We determine the share of Ba replaced by Sr at which BaCl2 (P-62m) has a volume per atom of 25.760 Å³. The tolerance is 0.200 Å³. Calculations use PBEsol as implemented in VASP. Calculations are available only at 0, 33.3, 66.7 and 100 %.

At 33.3 %, the first calculation yields 26.684 Å³. This value is too high. One run does not show the direction, so we try 0 %. It gives 28.026 Å³. A straight line through the last two runs reaches the target near 56 %. The nearest available setting is 66.7 %. It gives 25.642 Å³. The search is complete after three runs, as this result lies within the tolerance.

The runs described above are collected below in the order performed.

```
share replaced (%)	volume per atom (Å³)
33.3	26.684
0	28.026
66.7	25.642
```